Finding the biaxial strain in the (0001) plane that gives HfNb4C3 (P6_3/mmc) a chosen mean nearest-neighbour distance

Calculations with PBEsol, run in Quantum ESPRESSO, can tell us at which biaxial strain in the (0001) plane the mean nearest-neighbour distance of HfNb4C3 (P6_3/mmc) comes to 2.273 Å, within a tolerance of 0.004 Å. Only the following settings can be computed: -3, -1.5, 0, +1.5 and +3 %.

The search opens at 0 %, with a result of 2.302 Å. It is known that stretching a crystal usually moves its atoms apart. Because the result obtained so far is too high, the next run uses −3 %, and it yields 2.266 Å. The target is now enclosed by the results at −3 % and 0 %. The next step is −1.5 %, between them, which yields 2.284 Å. Here the search comes up empty. The results for −3 % and −1.5 % lie on either side of 2.273 Å, and there is no setting between them to try. Neither is within the tolerance, though −3 % is the closer one, with 2.266 Å. Joining the two results with a straight line gives an estimate of about −2.4 %.